Of 11 crystals that contain oxygen, one is sought whose minimum direct gap comes to 4.158 eV, within 0.200 eV. Each candidate is calculated in turn with r2SCAN in GPAW. From earlier calculations, the candidates have the following values of formation energy:

| candidate | structure | formation energy (eV/atom) |
|---|---|---|
| ScTaO4 | P-4m2 | -3.33 |
| NaTeHO4 | P2_1/c | -1.21 |
| Mg3ZnO4 | P-6m2 | -2.57 |
| Zn2PHO5 | P-1 | -1.88 |
| SrZrSnPbO6 | F-43m | -2.59 |
| AlPO4 | P3_121 | -2.79 |
| NbVO5 | Cc | -2.66 |
| NaCuO | I4/mmm | -1.08 |
| Ba2VInO6 | Fm-3m | -2.66 |
| Al2O3 | R-3c | -3.27 |
| Al3InO6 | Cm | -2.76 |

Earlier results for crystals that contain oxygen show that those with a higher formation energy mostly have a smaller minimum direct gap. This guides the choice among the candidates. Starting with NaTeHO4, the result is 3.092 eV. To raise the result, a crystal with a lower formation energy is taken: Zn2PHO5 (-1.88 eV/atom). Its result is 4.103 eV. Its result meets the target of 4.158 eV within the tolerance, and the search among the crystals ends.